The aim is to find, among 11 crystals that contain phosphorus, one with a minimum direct gap of 3.482 eV within 0.100 eV. Candidates are calculated one after the other with PBE+D3(BJ) in CP2K. The mean nearest-neighbour distance of each candidate, known from earlier calculations, is listed below.

| candidate | mean nearest-neighbour distance (Å) |
|---|---|
| Al2AsP (P-4m2) | 2.395 |
| BaMg2P2 (P-3m1) | 2.747 |
| GaIn3P4 (P-43m) | 2.456 |
| LiPH2O2 (C2/m) | 1.541 |
| Ga3SbP2 (Imm2) | 2.410 |
| Al4SbP3 (P-43m) | 2.414 |
| Ga2InP3 (P3m1) | 2.389 |
| BP (zinc blende) | 1.950 |
| AlBP2 (R3m) | 2.071 |
| GaP (zinc blende) | 2.363 |
| Al2GaAsP2 (I-4m2) | 2.382 |

Since earlier results for crystals that contain phosphorus mostly pair a larger mean nearest-neighbour distance with a smaller minimum direct gap, the candidates are chosen accordingly. The search begins with GaP. Its minimum direct gap is 1.758 eV. The value is too low, so we turn to BP, whose mean nearest-neighbour distance is smaller at 1.950 Å. Its result is 3.463 eV. The crystal matches the target value 3.482 eV within the tolerance, which ends the search.